Task: among 16 films that contain tellurium, identify one whose electron affinity is 2.4 eV to within 0.1 eV. The electron affinity is obtained with PBE calculations in GPAW 26.7.0 with local orbitals, one crystal at a time. From earlier calculations, the band gaps of the candidates are as follows.

```json
[
  {"candidate": "ZnCdTe2(11-20)", "crystal structure": "P3m1", "film": "6.7 Å", "band gap (eV)": 1.956},
  {"candidate": "MgPbTeSe(11-20)", "crystal structure": "R3m", "film": "4.3 Å", "band gap (eV)": 1.874},
  {"candidate": "ZnTe(110)", "crystal structure": "zinc blende", "film": "4.4 Å", "band gap (eV)": 2.458},
  {"candidate": "Cd3Te2Se(11-20)", "crystal structure": "P3m1", "film": "9.2 Å", "band gap (eV)": 1.371},
  {"candidate": "BeCdHgTe3(11-20)", "crystal structure": "P3m1", "film": "4.5 Å", "band gap (eV)": 2.044},
  {"candidate": "SnPbTeS(11-20)", "crystal structure": "R3m", "film": "6.6 Å", "band gap (eV)": 0.492},
  {"candidate": "TeO2(010)", "crystal structure": "P2_12_12_1", "film": "7.7 Å", "band gap (eV)": 2.923},
  {"candidate": "In2Sb2Te5Se(010)", "crystal structure": "Cm", "film": "4.3 Å", "band gap (eV)": 1.621},
  {"candidate": "Sn2TeS3(110)", "crystal structure": "Imm2", "film": "10.9 Å", "band gap (eV)": 0.148},
  {"candidate": "CdPbTeSe(11-20)", "crystal structure": "R3m", "film": "6.5 Å", "band gap (eV)": 1.659},
  {"candidate": "Ge3TeSeS(010)", "crystal structure": "Cm", "film": "8.0 Å", "band gap (eV)": 0.824},
  {"candidate": "AgSbTeSe(11-20)", "crystal structure": "P3m1", "film": "4.2 Å", "band gap (eV)": 1.731},
  {"candidate": "SnPb3Te3Se(110)", "crystal structure": "P4/mmm", "film": "12.9 Å", "band gap (eV)": 0.650},
  {"candidate": "BiSb3Te5Se(010)", "crystal structure": "Cm", "film": "6.4 Å", "band gap (eV)": 0.201},
  {"candidate": "InSb3Te4Se2(010)", "crystal structure": "Cm", "film": "4.2 Å", "band gap (eV)": 1.369},
  {"candidate": "GeSnTeS(11-20)", "crystal structure": "R3m", "film": "6.3 Å", "band gap (eV)": 0.710}
]
```

In earlier results for films that contain tellurium, the band gap and electron affinity mostly move in opposite directions, a larger band gap going with a smaller electron affinity. This shapes the choice. We begin with ZnCdTe2(11-20), which gives 3.5 eV. The result is too high, so a crystal with a larger band gap comes next: TeO2(010), with a band gap of 2.923 eV. It gives 2.4 eV. That matches the target within the tolerance, and the search is complete after two runs.